The density of TiTa2VC4 (C2/m) is to reach 10.310 g/cm³ within 0.010 g/cm³. The strain along [010] under uniaxial stress needed is found by calculations with PET-MAD-S 1.6 in UPET 0.3.1. Runs are possible only at -2, -1, 0, +1 and +2 %.

At +1 %: 10.181 g/cm³. It is known that stretching a crystal usually lowers its density. With the value too low, this favours -1 %, which gives 10.285 g/cm³.

Correct direction but too small a step. Run at -2 % gives 10.338 g/cm³. The target 10.310 g/cm³ lies between the results for -2 % and -1 %, yet both miss the tolerance. The nearest is -1 %, at 10.285 g/cm³. Interpolating linearly gives roughly -1.5 %.